# Search over biaxial strain in the (110) plane for a target minimum direct gap in Zn2SeS (P-4m2)

For Zn2SeS (P-4m2) we set out to find the biaxial strain in the (110) plane at which its minimum direct gap reaches 2.474 eV, within 0.010 eV, by calculation with HSE06@PBE in GPAW. The geometries entering these calculations come from an earlier relaxation with PBE. Only the settings -1.5, -0.75, 0, +0.75 and +1.5 % were available for runs, and no values between them have been computed.

The first run, at -1.5 %, gave 2.528 eV. Since the first result was too high and had come from a setting at the edge of the range, every remaining candidate lay on a single side of it. The search moved to -0.75 %, and this run gave 2.519 eV. The last step went in the right direction but not far enough, so we continued further to +0.75 %, which gave 2.440 eV. From a linear estimate based on the last two runs we expected the target at about +0.10 %, so we ran at 0 %, the closest setting available, and obtained 2.507 eV. With the neighbouring settings 0 % and +0.75 % bracketing the target of 2.474 eV but neither result within the tolerance, the search concluded without success. Of the two, 0 % came nearest, at 2.507 eV. Linear interpolation between them gives an estimate of about +0.37 %.